**Electron mean free path at 300 K of WSi2 (I4/mmm) as a function of pressure**

Which pressure gives WSi2 (I4/mmm) an electron mean free path at 300 K of 49.64 nm within 0.20 nm? Calculations with PBEsol in the unnamed code answer this. The accessible settings are limited to 0, 2, 4 and 6 GPa.

A first calculation at 0 GPa returns 46.49 nm. Since the first run, at the extreme setting, came out too low, the search can only move in one direction. 4 GPa comes next and gives 48.65 nm. A straight line through the last two results puts the target near 5.8 GPa. We run the nearest available setting, 6 GPa, and get 49.66 nm. With the result this close to 49.64 nm, within the tolerance, no further runs are needed. The search took three runs.